Finding the biaxial strain in the (0001) plane that gives WS2 (P6_3/mmc) a target minimum direct gap

I want the biaxial strain in the (0001) plane at which the minimum direct gap of WS2 (P6_3/mmc) reaches 2.06 eV, within 0.02 eV. I calculate it with GLLB-SC in GPAW. All structures had been relaxed with PBE+D3(BJ) first. I have no settings other than -0.8, 0, +0.8 and +1.6 % to work with.

At 0 % the result is 2.18 eV. The value is too high, and one run gives no direction. Second run at +1.6 %: 1.92 eV. From a straight line through the last two runs: about +0.74 %. Next run at +0.8 %, the closest I can use. Result: 2.06 eV. This result is within the tolerance, so no further runs are needed.

The table lists every run so far, in the order of execution.

| strain (%) | minimum direct gap (eV) |
|---|---|
| 0 | 2.18 |
| 1.6 | 1.92 |
| 0.8 | 2.06 |